The goal is a formation energy of −0.98 eV/atom, within 0.08 eV/atom, among 10 crystals that contain chromium. We calculate candidates one by one with PBEsol in VASP.

Earlier calculations give the mean nearest-neighbour distance for every candidate, as the following table shows.

| candidate | structure | mean nearest-neighbour distance (Å) |
|---|---|---|
| VCrWN3 | P3m1 | 2.07 |
| Cr6AlGa | Pm-3 | 2.33 |
| CrGa4 | Immm | 2.45 |
| CaCrO4 | I4_1/amd | 1.77 |
| CrBiO3 | R3c | 2.05 |
| CrNiBi2O6 | R3 | 2.02 |
| TaCr3Si4 | R3 | 2.34 |
| NbCrC | P3m1 | 2.03 |
| NbCrSiC | R3m | 2.16 |
| CrO2 | P4_2/mnm | 1.88 |

For crystals that contain chromium, earlier results link a larger mean nearest-neighbour distance to a higher formation energy in most cases, and we pick candidates accordingly.

1. First comes NbCrC, with a result of −0.28 eV/atom.
2. This is too high, so we move to a crystal with a smaller mean nearest-neighbour distance: CaCrO4, with 1.77 Å. It gives −2.45 eV/atom.
3. Too low, so we pick CrNiBi2O6, with a larger mean nearest-neighbour distance of 2.02 Å, and get −1.37 eV/atom.

After three runs, no remaining candidate has a mean nearest-neighbour distance between 2.02 Å and 2.03 Å, which is where the results and the search rule put the wanted crystal. The closest result comes from CrNiBi2O6, with −1.37 eV/atom.